## Finding a crystal with a target electron affinity among films with (110) faces that contain chlorine

Among 13 films with (110) faces that contain chlorine, I look for an electron affinity of 4.080 eV within 0.100 eV. Each candidate is calculated in turn with PBE in GPAW. From earlier calculations, I have the following values of mean nearest-neighbour distance for the candidates.

```
candidate      crystal structure                     film  mean nearest-neighbour distance (Å)
KCl(110)                       –    9 Å, K at the surface                                 3.08
CsTlBrCl(110)               P4mm                    6.9 Å                                 3.10
KNaCl2(110)                    –    8 Å, K at the surface                                 2.85
CsKSnCl6(110)              F-43m                   14.9 Å                                 2.70
Pb2ClOF(110)                Cmme                    8.0 Å                                 2.40
CaCl2(110)              fluorite                    9.4 Å                                 2.76
ZnCl2(110)                 I-42d                   10.3 Å                                 2.24
Li5I3Cl2(110)                  –  11 Å, Cl at the surface                                 2.67
Na2ClF(110)               P4/mmm                   13.3 Å                                 2.50
CsRbClF(110)                P4mm                    9.5 Å                                 2.87
CuCl(110)            zinc blende                    3.8 Å                                 2.25
RbKCl2(110)                    –   9 Å, Rb at the surface                                 3.15
NaLiCl2(110)                   –   8 Å, Li at the surface                                 2.53
```

I guide the selection by a trend seen in earlier results for films with (110) faces that contain chlorine: a larger mean nearest-neighbour distance mostly comes with a smaller electron affinity. The first candidate is KNaCl2(110), for which I obtain 1.234 eV. The result falls short of the target. I therefore choose ZnCl2(110), whose mean nearest-neighbour distance is smaller at 2.24 Å, and obtain 4.085 eV. I therefore take this crystal as the one I was looking for, since its result meets the target within the tolerance. In total I made two runs.